At which biaxial strain in the (001) plane does the band gap of Si2GeSnO8 (P2/m) reach 2.229 eV, within 0.040 eV? This section answers the question with AM05 calculations in VASP. The structures used here come from an earlier relaxation with PBE, not with the method of the present calculations. The set of allowed settings is limited to -2.4, -1.2, 0, +1.2 and +2.4 %.

We start at 0 %. This gives 2.146 eV. This is too low, and a single run does not show which way to go. So a second run is made at +2.4 %. It gives 1.833 eV. A straight line through the last two runs reaches the target at about -0.6 %. The nearest available setting is -1.2 %, which gives 2.328 eV. Here the search stops without success. The results for the neighbouring settings -1.2 % and 0 % fall on opposite sides of 2.229 eV, and both miss the tolerance. The closer one is 0 %, at 2.146 eV. A straight-line estimate between them gives about -0.5 %.